# Finding the biaxial strain in the (11-20) plane at which HfTiMoN3 (P3m1) attains a chosen mean nearest-neighbour distance

The aim here is to find at which biaxial strain in the (11-20) plane the mean nearest-neighbour distance of HfTiMoN3 (P3m1) comes to 2.052 Å, within 0.005 Å. I answer this with PBEsol calculations in VASP. Calculations can be carried out only at the following settings: -4.5, -3, -1.5 and 0 %.

The initial calculation at 0 % resulted in 2.152 Å. The value obtained so far was too high. Since stretching a crystal usually moves its atoms apart, I chose −3 % as the next setting, which gave 2.085 Å. A linear estimate from the last two runs places the target near −4.5 %. I therefore ran at −4.5 %, the closest setting available, and obtained 2.054 Å. With this value inside the tolerance, I stopped the search after three runs in total.